Tuning the lattice parameter b of Si2SnC (Pmm2) by pressure

For Si2SnC (Pmm2), the pressure is sought at which the lattice parameter b equals 3.769 Å to within 0.007 Å. The runs are done with PET-OMAD-S in UPET. The available settings are limited to 0, 3, 6, 9 and 12 GPa.

The first run, at 0 GPa, gives 3.783 Å. It is known that pressure usually shortens the lattice parameters. The value so far being too high, 6 GPa was chosen next and gave 3.722 Å. The results at 0 GPa and 6 GPa bracket the target. At 3 GPa, between them, the value is 3.750 Å. No available setting meets the target of 3.769 Å. The results for the neighbouring settings 0 GPa and 3 GPa bracket it, but both lie outside the tolerance. 0 GPa comes closest, at 3.783 Å. A straight line between the two results crosses the target near 1.3 GPa.